The aim is to find the shear strain between [110] and [001] at which the minimum direct gap of Si (diamond) equals 2.37 eV to within 0.02 eV. Calculations were performed with AM05 in ABINIT 10.8.3. Within this data set, the setting takes the values 0, +1.12, +2.25 and +3.38 % only.

The first run, at 0 %, gives 2.49 eV.

A value that is too high at the very end of the range leaves only the settings on one side to be tried, and the search accordingly moved to +2.25 %, where the result was 2.23 eV.

A linear estimate based on the last two runs gives about +1.0 %. Of the available settings, +1.12 % is closest. It yields 2.36 eV.

This value lies within the tolerance of the target, and the search stops here.